At which biaxial strain in the (0001) plane does the density of In5SbP4 (R3m) come to 5.230 g/cm³, within 0.010 g/cm³? We answer this with PBEsol calculations in VASP 6.6.1. Runs are available at -3, -2, -1 and 0 % and at no other setting.

The first run, at 0 %, gives 5.020 g/cm³. With the value too low, the study turns to the side that the physics favours, because stretching a crystal usually lowers its density. It runs −2 % and obtains 5.162 g/cm³. The linear estimate from the last two runs points to about −3.0 %, so we run at −3 %, the closest available setting. It yields 5.226 g/cm³. The result lies within the tolerance, which ends the search after three runs.